Using SevenNet 0.13.0 with SevenNet-0, we search for the share of Cs replaced by Rb at which the density of CsSnBr3 (cubic perovskite) comes to 3.77 g/cm³ within 0.02 g/cm³. Runs are only possible at the following settings: 0, 33.3, 66.7 and 100 %.

A first calculation at 100 % yields 3.67 g/cm³. With the first run already at an end of the range and its value too low, there was just one direction left to go. Moving that way to 33.3 % gave 3.88 g/cm³.

A linear estimate through the two most recent results points to about 68 %. At 66.7 %, the nearest setting available, we get 3.78 g/cm³. Since this lies within the tolerance, no further runs are needed.

For reference, every run described above is collected in the following table, in the order it was carried out.

| share replaced (%) | density (g/cm³) |
|---|---|
| 100 | 3.67 |
| 33.3 | 3.88 |
| 66.7 | 3.78 |